**Tuning the mean nearest-neighbour distance of Fe2NiPt (Pmm2) by biaxial strain in the (010) plane**

The workflow varies the biaxial strain in the (010) plane for Fe2NiPt (Pmm2). It stops when the calculated mean nearest-neighbour distance is within 0.0010 Å of 2.4955 Å. All runs use LDA in SIESTA. Only the settings -1.5, -1, -0.5 and 0 % are available for runs.

Run one uses -1 %. It yields 2.4900 Å. The value so far is too low. Since stretching a crystal usually moves its atoms apart, the next setting is taken from the side this points to. That setting is -0.5 %. It gives 2.4961 Å. This value lies within the tolerance. The search is complete after two runs. From the runs, the setting for exactly 2.4955 Å is estimated at about -0.549 % by interpolation.